### Finding a target surface energy among films with (11-20) faces

Which of 9 films with (11-20) faces has a surface energy of 3.59 J/m², within 0.10 J/m²? The surface energy is calculated with PBEsol in VASP, one candidate at a time. For each candidate, the mean nearest-neighbour distance is known from earlier work. The table collects these results.

| candidate | crystal structure | film | mean nearest-neighbour distance (Å) |
|---|---|---|---|
| LiVO2(11-20) | R-3m | 5.5 Å | 1.889 |
| MgZnO2(11-20) | R-3m | 4.5 Å | 2.011 |
| Zr2Hf2CN3(11-20) | P-3m1 | 6.3 Å | 2.138 |
| CoAgO2(11-20) | R-3m | 8.5 Å | 1.909 |
| Cd2AsCl(11-20) | R3m | 4.4 Å | 2.527 |
| TiAl3Cu(11-20) | P3m1 | 8.3 Å | 2.556 |
| WN2(11-20) | P6_3/mmc | 5.8 Å | 1.568 |
| NiPd(11-20) | WC type | 8.0 Å | 2.439 |
| Na6BiSb(11-20) | P-6m2 | 13.4 Å | 3.081 |

Earlier work on films with (11-20) faces shows a trend. A larger mean nearest-neighbour distance mostly comes with a lower surface energy. The next candidate is chosen with this in mind.

1. NiPd(11-20) is calculated first. It gives 1.94 J/m².
2. This is too low. So a crystal with a smaller mean nearest-neighbour distance is next: LiVO2(11-20), with a mean nearest-neighbour distance of 1.889 Å. It gives 1.30 J/m².
3. This result goes the wrong way. By the rule of thumb, LiVO2(11-20) should have come closer. Clearly the mean nearest-neighbour distance is not the only factor. The search continues. Since the result is too low, WN2(11-20) comes next. Its mean nearest-neighbour distance of 1.568 Å is smaller. The calculation gives 3.63 J/m².

This is the crystal that was looked for. The search took three runs.